### Searching single layers that contain tellurium for a wanted electron affinity

The target was an electron affinity of 4.7 eV, within 0.1 eV. The candidates were 8 single layers that contain tellurium. I calculated one at a time, with LDA in VASP. The structures were relaxed first, with r2SCAN+D3(BJ). These calculations used them as they were.

Here is the band gap of each candidate from earlier calculations.

```json
[
  {"candidate": "GeBiTe3", "band gap (eV)": 1.0},
  {"candidate": "Bi3SbTe6", "band gap (eV)": 0.8},
  {"candidate": "Sn3TeSe8", "band gap (eV)": 0.3},
  {"candidate": "SiSbTe3", "band gap (eV)": 1.0},
  {"candidate": "Mo2TeS3", "band gap (eV)": 1.4},
  {"candidate": "MoTe4Br", "band gap (eV)": 1.1},
  {"candidate": "Bi4Sb2Te9", "band gap (eV)": 0.7},
  {"candidate": "ThTe2I2", "band gap (eV)": 1.4}
]
```

For single layers that contain tellurium, earlier results show a clear trend. A larger band gap usually means a smaller electron affinity. So I picked candidates with that in mind. First up was Sn3TeSe8. The result was 5.5 eV. That is too high, so I picked a crystal with a larger band gap: GeBiTe3, at 1.0 eV. It gave 4.5 eV. That falls short. A crystal with a smaller band gap should help, so I ran Bi3SbTe6, whose band gap is 0.8 eV. It gave 4.7 eV. This one fits, so I stopped here.